We look for a transverse speed of sound of 5.29 km/s, within 0.10 km/s, among 12 crystals that contain boron. Each candidate gets its own MACE-MPA-0 calculation in MACE 0.3.16.

Earlier calculations give the volume per atom for each candidate. The values are listed below.

| candidate | volume per atom (Å³) |
|---|---|
| BaScAlB2O7 (R3) | 16.566 |
| CrFeB8 (P2/m) | 7.293 |
| CeB6 (Pm-3m) | 9.978 |
| AlB2AsP2 (P3m1) | 15.155 |
| Na7LiB4O10 (P1) | 11.678 |
| Sc3Al3Ga5BN12 (P31m) | 11.488 |
| GePbB2O6 (R-3) | 11.364 |
| AlAg2BS4 (I-4) | 19.026 |
| SrLi8CdB4O12 (P2/m) | 10.704 |
| AlGaB2N4 (P-42m) | 8.336 |
| Fe2CoNiB4 (Pm) | 7.818 |
| GeB4 (Cm) | 9.842 |

Earlier results for crystals that contain boron show that a larger volume per atom mostly goes with a lower transverse speed of sound. This guides the choice among these candidates.

First comes GePbB2O6. The calculated transverse speed of sound is 3.05 km/s. This is too low. The next candidate should have a smaller volume per atom. CrFeB8, at 7.293 Å³, gives 6.74 km/s. By a linear estimate, the target corresponds to a volume per atom of about 8.893 Å³. Among those left, AlGaB2N4 (8.336 Å³) is closest. The calculation gives 5.62 km/s. Too high. Next comes CeB6, whose volume per atom is larger at 9.978 Å³. Its result is 4.14 km/s. The value falls short. A smaller volume per atom should help, so GeB4 (9.842 Å³) is next. It gives 4.50 km/s. The search ends without a match. The results so far and the search rule place the wanted volume per atom between 8.336 Å³ and 9.842 Å³. None of the untried candidates falls in that range. The closest result was 5.62 km/s, for AlGaB2N4.